At which share of Hg replaced by Zn does the density of MgCdHg2Te4 (Pmm2) come to 5.13 g/cm³, give or take 0.05 g/cm³? We answer this with r2SCAN runs in VASP. The available settings are limited to 0, 25, 50, 75 and 100 %, and the answer must be sought among these.

We started at 25 % and got 5.98 g/cm³. Too high so far. To see which direction helps, a second run at 75 %: 5.44 g/cm³. The last step helped but didn't reach the target. Next, 100 %, with 5.14 g/cm³. That matches 5.13 g/cm³ within the tolerance. Search finished.